## Volume per atom of GdScTe2 (R-3m) as a function of strain along [1-100] under uniaxial stress

For GdScTe2 (R-3m), the strain along [1-100] under uniaxial stress that gives a volume per atom of 26.80 Å³ within 0.01 Å³ is determined with PBEsol, using VASP. No settings other than -1.6, -0.8, 0, +0.8 and +1.6 % can be used for runs.

A first run is made at 0 % and gives 26.71 Å³. Because stretching a crystal usually gives it more volume, and the value so far is too low, the search was moved to +0.8 %. A value of 26.76 Å³ was found.

A straight line through the last two runs reaches the target at about +1.44 %. The nearest available setting, +1.6 %, gives 26.80 Å³. The tolerance is met, and the search is concluded after three runs.